Here the target is a minimum optical phonon frequency of 83 cm⁻¹ for CuBC4N4 (P-43m), within 1 cm⁻¹, and the quantity we vary is the biaxial strain in the (111) plane. Calculations are done with r2SCAN+D3(BJ) in the unnamed code. Keep in mind that calculations are available only at -2.4, -1.2, 0, +1.2 and +2.4 %, so the answer has to be one of these settings.

The calculation at -2.4 % comes out at 62 cm⁻¹. A value that is too low at an extreme setting leaves only one direction open. Accordingly, 0 % was examined next, and it gave 78 cm⁻¹.

The linear estimate through the last two runs is about +0.8 %. At +1.2 %, the nearest setting available, the result is 80 cm⁻¹. From the last two runs, a linear estimate gives roughly +3.0 %. The closest available choice is +2.4 %, where we find 84 cm⁻¹. The target is met within the tolerance, and the search is complete.